At which pressure does the volume per atom of TiW2MoSe8 (Pmm2) reach 20.441 Å³, within 0.040 Å³? Calculations with r2SCAN+D3(BJ) in VASP are used to find out. Calculations are available only at 0, 0.5, 1 and 1.5 GPa.

Run one is made at 1.5 GPa and gives 20.164 Å³.

It is established that pressure lowers the volume per atom. With the value so far too low, the search continues at 0.5 GPa. The result is 20.558 Å³.

A straight line through the last two runs reaches the target at about 0.80 GPa. The nearest available setting is 1 GPa, which gives 20.352 Å³.

The target of 20.441 Å³ falls between the results of the neighbouring settings 0.5 GPa and 1 GPa. Both results lie outside the tolerance, so no setting is found. Of the two, 1 GPa comes closest, with 20.352 Å³. Interpolating linearly gives about 0.78 GPa.